At which pressure does Al2SeS (P-6m2) have a lattice parameter a of 3.58 Å? A deviation of up to 0.01 Å is accepted. The search uses r2SCAN+D3(BJ) calculations run in GPAW. Calculations can be performed at 0, 1, 2 and 4 GPa and at no other setting.

Run 1: 2 GPa. Result: 3.62 Å.

Status: the value is too high. Known relation: pressure usually shortens the lattice parameters. Next setting: 4 GPa. Result: 3.58 Å.

The condition is fulfilled. No further runs are needed.